Finding the biaxial strain in the (11-20) plane at which KNbO3 (R3m) reaches a set mean nearest-neighbour distance

Question: which biaxial strain in the (11-20) plane gives KNbO3 (R3m) a mean nearest-neighbour distance of 2.061 Å, within 0.003 Å? It is answered by runs with LDA in Quantum ESPRESSO. Results can be obtained for -4.5, -3, -1.5 and 0 %, and for no other settings.

A first calculation at 0 % yields 2.077 Å. Here the value is too high. It is known that stretching a crystal usually moves its atoms apart, so -3 % is chosen next. The run gives 2.041 Å. The straight line through the last two points meets the target near -1.3 %. Next, then, is -1.5 %, with 2.060 Å. This is within the tolerance, so the search ends here.